**Strain along [010] under uniaxial stress required for a target volume per atom in GaInSeS2 (Cmc2_1)**

This search determines the strain along [010] under uniaxial stress that gives GaInSeS2 (Cmc2_1) a volume per atom of 23.202 Å³ within 0.020 Å³. Each run is an r2SCAN+rVV10 calculation in the unnamed code. The available settings are limited to -2.25, -1.5, -0.75 and 0 %.

The first run, at 0 %, gives 23.336 Å³. The next run uses −1.5 % and gives 23.077 Å³. It was chosen because the value so far is too high and stretching a crystal usually gives it more volume. The linear estimate from the last two runs is about −0.78 %. The closest setting that can be run is −0.75 %, and it gives 23.205 Å³. This is within the tolerance, and the search ends here.